# Screening crystals that contain arsenic for a target band gap

Worked exercise: from a list of 12 crystals that contain arsenic, identify one with a band gap of 0.30 eV, give or take 0.03 eV. The calculations use LDA in GPAW and are done one by one. The crystal structures had been relaxed beforehand with r2SCAN.

The mean atomic mass of each candidate is already known and is given in the table below.

| candidate | mean atomic mass (u) |
|---|---|
| AlGa3SbAs3 (Pmm2) | 72.8 |
| AlBSbAs (R3m) | 58.6 |
| Al2B2AsP3 (Amm2) | 30.4 |
| CdPbAs2 (I-42d) | 117.4 |
| AlGaInAs3 (Imm2) | 72.7 |
| GaAlAs2 (R3m) | 61.6 |
| Al6As5P (Pm) | 47.3 |
| Al2Ga3InAs6 (P3m1) | 69.0 |
| TaAsO (P2_1/c) | 90.6 |
| Al4Sb3As (Amm2) | 68.5 |
| Al3CuAs2Se2 (P-4m2) | 56.5 |
| AlGa2InAs2N2 (Cm) | 57.4 |

For crystals that contain arsenic, earlier results indicate that the band gap is mostly smaller where the mean atomic mass is higher. We let this steer the search.

For the first candidate, AlGa3SbAs3, we obtain a band gap of 0.21 eV. To bring the value up, we move to Al4Sb3As, whose mean atomic mass of 68.5 u is lower. Its result is 0.40 eV. Since the value is too high, we choose AlGaInAs3, with a higher mean atomic mass of 72.7 u, and obtain 0.31 eV. So this is the crystal we were seeking, and no further candidates need be examined.